Using PET-MAD-S 1.6 in UPET, we search for the biaxial strain in the (0001) plane that gives TaSiC2 (P3m1) an in-plane stress of -2.71 GPa, within 0.50 GPa. The choice is limited to -1.6, -0.8, +0.8 and +1.6 %, because runs were possible only at these settings.

We start at +0.8 %, which gives 2.30 GPa. Up to this point the value was too high. It is known that more stretching needs more tensile stress, so the search moved to -1.6 % and obtained -4.94 GPa.

A linear estimate based on the last two runs points to about -0.86 %. We therefore run at -0.8 %, the closest available setting, and obtain -2.42 GPa. The result lies close enough to -2.71 GPa to count as a match, and the search stopped here.